The question addressed is at which biaxial strain in the (001) plane the volume per atom of KFeSe2 (C2/c) comes to 26.277 Å³, within 0.070 Å³. It is answered with PBEsol calculations in VASP 6.6.1. Runs are restricted to -1.5, -0.75, 0, +0.75 and +1.5 %.

A first run is made at 0 % and gives 25.626 Å³. The value obtained so far is too low. Since stretching a crystal usually gives it more volume, +0.75 % was run next, and 25.951 Å³ was obtained. From a straight line through the two most recent results, the target is expected near +1.50 %. At +1.5 %, the closest available setting, 26.295 Å³ is obtained. This lies within the tolerance of the target, and the search is stopped here.